We searched 14 crystals of four elements for a mean nearest-neighbour distance of 2.1665 Å (tolerance 0.0300 Å), calculating one candidate after another with PBE in CP2K 2026.2.

For all candidates the mean atomic mass is already available:

| candidate | mean atomic mass (u) |
|---|---|
| Ga2In2Sb3As (R3m) | 101.16 |
| Al4SbP2N (Pmm2) | 38.21 |
| CuPdPtSn (F-43m) | 120.94 |
| K2YAgBr6 (Fm-3m) | 75.44 |
| Ga2SiGeO7 (Cm) | 32.01 |
| CoNi2AuGe4 (Pm) | 82.98 |
| Sr2ZrCN4 (C2/m) | 41.81 |
| HfSnPb2O6 (P4/mmm) | 80.76 |
| CaTi2PbO6 (I4mm) | 43.90 |
| Al2Ga2Sb3As (P-4m2) | 79.20 |
| LiTa2AgO6 (Cmmm) | 57.27 |
| Sr4TaRhO8 (C2/m) | 54.45 |
| NaCo2AgO4 (C2/m) | 39.09 |
| HfTaSiGe (Pmmm) | 115.04 |

Going by earlier results for crystals of four elements, candidates with a higher mean atomic mass should mostly have a larger mean nearest-neighbour distance, so the choice is made on that basis. The first candidate is CuPdPtSn, with a mean nearest-neighbour distance of 2.7669 Å. The result is above the target, so we moved to K2YAgBr6, whose mean atomic mass is lower at 75.44 u. It gives 3.0280 Å. With K2YAgBr6 the result drifted away from the target, against expectation from the mean atomic mass. So the mean atomic mass is not all that counts, and we went on. Since the result is above the target, the next candidate was Ga2SiGeO7, with a lower mean atomic mass of 32.01 u. This gave 1.7329 Å. From the last two runs, a linear estimate points to a mean atomic mass of about 46.55 u. CaTi2PbO6, with 43.90 u, is closest among the rest and yields 1.9860 Å. A linear estimate from the last two points suggests a mean atomic mass near 52.38 u. The closest remaining candidate is Sr4TaRhO8, at 54.45 u, giving 2.1447 Å. This crystal matches the target of 2.1665 Å, and the search stops.